**Crystals that contain niobium: locating a target shear modulus**

This entry seeks, among 12 crystals that contain niobium, one with a shear modulus of 140.25 GPa, within 5.00 GPa. The shear modulus is calculated for one candidate at a time with MACE-MPA-0 in MACE.

Earlier calculations give the volume per atom of each candidate, as listed below.

| candidate | structure | volume per atom (Å³) |
|---|---|---|
| LaY5Nb2O14 | C2/m | 13.778 |
| KScNb2O6 | Amm2 | 13.495 |
| NbAl2Co | I-4m2 | 14.730 |
| NbMoN | P3m1 | 12.682 |
| ScNbB4 | Pmmm | 9.637 |
| NbCr2WN2 | P4mm | 11.048 |
| Ti5NbN6 | C2/m | 9.756 |
| NbV2Si6 | C222 | 13.321 |
| Ta2NbC3 | Pmc2_1 | 12.294 |
| HfNbO4 | Cmmm | 12.567 |
| NbCrWN3 | P3m1 | 9.887 |
| NbWSi3Ge | Cm | 14.413 |

In earlier results for crystals that contain niobium, crystals whose volume per atom is larger mostly had a lower shear modulus. The search follows this rule within the family. The search opens with LaY5Nb2O14, whose shear modulus comes out as 69.59 GPa. Since the result falls short of the target, NbCr2WN2 follows, its volume per atom being smaller at 11.048 Å³. The result is 96.54 GPa. With the result too low, ScNbB4 is chosen for its smaller volume per atom of 9.637 Å³. It returns 201.11 GPa. Joining the two latest results by a straight line points to a volume per atom of roughly 10.458 Å³. NbCrWN3, with 9.887 Å³, is nearest among those left and yields 142.95 GPa. The search ends here, since this crystal meets the target of 140.25 GPa.